This search looks for the biaxial strain in the (0001) plane that gives TaNb5N6 (P-6m2) a density of 9.549 g/cm³, within 0.020 g/cm³. All runs use PBE in SIESTA. Runs can only be done at the following settings: -1.2, 0, +1.2 and +2.4 %.

At 0 %, the first calculation gives 9.376 g/cm³. The value so far is too low. Since stretching a crystal usually lowers its density, the next setting to try is -1.2 %, and it gives 9.544 g/cm³. With that, the result is inside the tolerance and no further runs are needed.